For 12 crystals of space group R3m that contain selenium I look for an elastic constant C33 of 91.57 GPa, allowing 1.00 GPa. The elastic constant C33 is calculated in LAMMPS with Stillinger-Weber, one candidate after another. The following table collects the mean nearest-neighbour distances of the candidates, taken from earlier calculations.

<table>
<tr><th>candidate</th><th>mean nearest-neighbour distance (Å)</th></tr>
<tr><td>Cd7Se2S5</td><td>2.539</td></tr>
<tr><td>Zn5TeSe2S2</td><td>2.423</td></tr>
<tr><td>ZnSe</td><td>2.455</td></tr>
<tr><td>Zn2CdHgSe4</td><td>2.505</td></tr>
<tr><td>Zn3Cd2Te2Se3</td><td>2.545</td></tr>
<tr><td>Zn2TeSe</td><td>2.510</td></tr>
<tr><td>Hg2TeSe</td><td>2.677</td></tr>
<tr><td>Cd2TeSe</td><td>2.667</td></tr>
<tr><td>Cd3Hg2Se3S2</td><td>2.566</td></tr>
<tr><td>Zn2Cd5Se6S</td><td>2.525</td></tr>
<tr><td>Zn3CdSe3S</td><td>2.431</td></tr>
<tr><td>Cd5Te2Se2S</td><td>2.639</td></tr>
</table>

The choice is guided by a trend seen earlier for crystals of space group R3m that contain selenium. Where the mean nearest-neighbour distance is larger, the elastic constant C33 is mostly lower.

1. A first calculation, for Zn2Cd5Se6S, gives an elastic constant C33 of 99.77 GPa.
2. To bring the value down I take Cd3Hg2Se3S2, whose mean nearest-neighbour distance of 2.566 Å is larger. It yields 101.76 GPa.
3. With Cd3Hg2Se3S2 the value moved the wrong way, which shows that mean nearest-neighbour distance is not the only factor. I carry on. To bring the value down I take Cd5Te2Se2S, whose mean nearest-neighbour distance of 2.639 Å is larger. It yields 92.33 GPa.

This crystal meets the target of 91.57 GPa, so the search ends here.